Finding the biaxial strain in the (0001) plane that gives AlN (wurtzite) the wanted minimum direct gap

Here we search for the biaxial strain in the (0001) plane that gives AlN (wurtzite) a minimum direct gap of 4.640 eV, within 0.020 eV. Each run is a calculation with AM05 in SIESTA. Only the settings -2.4, -1.6, -0.8 and 0 % can be used for the runs, so we have to pick from this list.

The first run, at 0 %, gives 4.230 eV.

Here is what we know so far: the first run used the end of the range, and its value is too low. The remaining settings all lie on one side of it. Trying -1.6 % next, we get 4.579 eV.

We moved in the right direction, but not far enough yet. The next run is at -2.4 %, and it gives 4.629 eV.

We have hit the target of 4.640 eV closely enough, so no more runs are needed. In total the search took three runs.